### Screening crystals of four elements for a prescribed minimum direct gap

A crystal with a minimum direct gap of 6.245 eV, within 0.200 eV, is sought among 12 crystals of four elements. One candidate at a time is calculated with HSE06@PBE in GPAW 26.7.0. The crystal structures had been relaxed beforehand with a different method, PBEsol. The candidates and their known mean atomic masses are listed below.

```
candidate	structure	mean atomic mass (u)
Zr2HfSiO8	C2/m	43.1
LaB2ClO4	P-1	32.5
Ba2CaTeO6	Fm-3m	53.8
Sr2TaInO6	I4/m	56.7
Cd4Hg2SeS5	P3m1	90.8
TaNbP2O8	Pm	38.6
Na2Zn2SiSe	P4mm	47.3
Mg4AsNCl2	I-4m2	32.1
LaAl2Ga5O12	R3	36.7
Sn2PbTe2Se	P3m1	129.8
CaCdS2O8	Amm2	28.7
NaInPI	R3m	73.9
```

Among crystals of four elements, a higher mean atomic mass mostly goes with a smaller minimum direct gap. This is known from earlier results. We use it to choose the next candidate.

For Cd4Hg2SeS5, the first candidate, the minimum direct gap is 1.129 eV. This result is too low, so the next candidate should have a lower mean atomic mass. It is Mg4AsNCl2, with a mean atomic mass of 32.1 u, and gives 2.332 eV. Since the value is too low, CaCdS2O8 is taken next for its lower mean atomic mass of 28.7 u. The result is 6.064 eV. This crystal is the one that was sought. Its value matches the target of 6.245 eV within the tolerance.